**In search of the right shear strain between [11-20] and [1-100]: the mean nearest-neighbour distance of TiReMo2S8 (P-6m2)**

Using rev-vdW-DF2 in Quantum ESPRESSO, I looked for the shear strain between [11-20] and [1-100] at which the mean nearest-neighbour distance of TiReMo2S8 (P-6m2) equals 2.4034 Å to within 0.0006 Å. Only the following settings could be computed: 0, +1.5, +3 and +4.5 %.

My first run, at 0 %, gives 2.4120 Å.

At the edge of the available range, the first setting gives a value above the target. The search is thus restricted to one side. Setting +1.5 % is tried next and yields 2.4079 Å.

A straight line through the last two runs reaches the target at about +3.1 %. The nearest setting available is +3 %, and it gives 2.4035 Å.

So +3 % does it, giving 2.4035 Å. The search needed three runs.

Here is the full record of those runs, in the order they were made.

| strain (%) | mean nearest-neighbour distance (Å) |
|---|---|
| 0 | 2.4120 |
| 1.5 | 2.4079 |
| 3 | 2.4035 |